This search seeks the share of Ge replaced by Bi for which HfGe2 (Cmcm) has a lattice parameter b of 15.01 Å, with a tolerance of 0.05 Å. Each run is a PET-OMAD-S calculation performed in UPET 0.3.1. Within this study, a crystal can be evaluated at 0, 5, 12.5 and 25 % only.

The initial setting is 0 %. This gives 14.76 Å. The first run used the extreme setting, and the value it gave is too low. Only settings on one side of the range remain, so 5 % is tried next. It gives 14.86 Å. According to a linear estimate based on the last two runs, the target should be met at about 12.5 %. At 12.5 %, the nearest setting that can be used, the result is 15.12 Å. The search ends without a setting that satisfies the tolerance. Between the neighbouring settings 5 % and 12.5 % the result passes the target of 15.01 Å, but neither is close enough. The best available is 12.5 %, at 15.12 Å. Linear interpolation places the target at about 9.3 %.